Which of 14 films that contain oxygen has an ionisation energy of 5.36 eV, within 0.10 eV, is determined by calculating the ionisation energy of one candidate at a time with WC in Quantum ESPRESSO. The calculations used structures previously relaxed with PBEsol.

The candidates and their band gap, known from earlier calculations, are as follows.

```
candidate,crystal structure,film,band gap (eV)
Pb3C3S2O7(010),–,"8 Å, S at the surface",2.2
YNbO4(001),P2/c,10.5 Å,3.5
Sc2GaInO6(10-10),P-3m1,11.7 Å,2.0
Sc2TiSiO7(010),Cm,4.3 Å,3.2
PbCO3(010),–,"8 Å, O at the surface",3.6
In2O3(0001),R-3c,9.7 Å,1.4
MgWO4(001),P2/c,9.9 Å,3.2
Y2Si2O7(110),C2/m,16.1 Å,4.3
ZrO2(110),–,"7 Å, Zr at the surface",3.3
SiGeN2O(010),Cm,8.9 Å,2.0
KIO3(100),P2_1/m,8.3 Å,3.5
Zr3W2O10(110),–,"7 Å, W at the surface",0.3
Ba2PbO4(001),I4/mmm,19.9 Å,1.3
Y3P3Se2O10(100),–,"10 Å, Se at the surface",1.9
```

For films that contain oxygen, earlier results indicate that the ionisation energy is mostly higher where the band gap is larger. This trend is used to select the next candidate.

The first calculation, for Y2Si2O7(110), gives 6.36 eV.

The result is too high. The next candidate therefore has a smaller band gap: Sc2TiSiO7(010), at 3.2 eV, which gives 5.31 eV.

Sc2TiSiO7(010) meets the target with 5.31 eV, after two runs.